Here the task is to find, among 10 crystals that contain phosphorus, a crystal with a minimum direct gap of 3.1 eV, within 0.1 eV. The minimum direct gap is calculated in the unnamed code with r2SCAN, candidate by candidate. The table below lists the formation energy of each candidate, taken from calculations made earlier.

| candidate | structure | formation energy (eV/atom) |
|---|---|---|
| Al3GaIn2P6 | P3m1 | -0.55 |
| Sr3P2O8 | R-3m | -3.17 |
| K3PSe2S2 | Fmm2 | -1.10 |
| Ca2PN3 | Cmce | -1.33 |
| Al6Sb3As2P | P31m | -0.40 |
| LiPTeO6 | Imma | -1.57 |
| Ta2NbPO10 | Pmm2 | -2.54 |
| Al3In2AsP4 | R3m | -0.56 |
| CuAu2PS4 | I-4 | -0.13 |
| In6SbAs3P2 | P31m | -0.35 |

Earlier results for crystals that contain phosphorus show that those with a higher formation energy mostly have a smaller minimum direct gap. This relation guides the choice among the candidates.

First, K3PSe2S2 is calculated. Its minimum direct gap comes out as 2.5 eV.

This is too low, so a crystal with a lower formation energy comes next: Ca2PN3, with a formation energy of -1.33 eV/atom. It gives 3.1 eV.

The value matches 3.1 eV within the tolerance, so this is the crystal sought.